In search of the right pressure: the width of the top valence band of CuI (zinc blende)

My question here is simple: what pressure brings the width of the top valence band of CuI (zinc blende) to 2.42 eV, give or take 0.09 eV? To find out, I ran PBE calculations in the unnamed code. Only the following settings could be computed: -2, -1, 0, 0.9, 2.1, 4.5, 9, 15, 22.5 and 30 GPa.

I began with 4.5 GPa, which gives 1.81 eV. The result is too low, and I do not yet know which way to turn. At -1 GPa, I get 1.38 eV. Fitting a straight line to the last two runs points to about 12.30 GPa. The nearest setting, 15 GPa, gives 2.38 eV. That result lies within the tolerance, so three runs were all it took.

Laid out in one place, and in the order in which they were made, the runs look like this.

```json
[
  {"pressure (GPa)": 4.5, "top valence band width (eV)": 1.81},
  {"pressure (GPa)": -1, "top valence band width (eV)": 1.38},
  {"pressure (GPa)": 15, "top valence band width (eV)": 2.38}
]
```